The task was to find the share of Hf replaced by Nb at which the density of HfTe2 (CdI2 type) reached 7.244 g/cm³, within 0.030 g/cm³. This was answered with calculations using r2SCAN+D3(BJ) in GPAW 26.7.0. Calculations were possible only at 0, 33.3, 66.7 and 100 %, so the search was restricted to these settings.

The first run, at 33.3 %, gave 7.762 g/cm³. Because the value was too high and one run could not tell the direction, the next run was placed at 66.7 %. It gave 7.563 g/cm³.

The result improved but still missed the target, so the search moved further, to 100 %, giving 7.253 g/cm³. With this result inside the tolerance, the search was complete after three runs.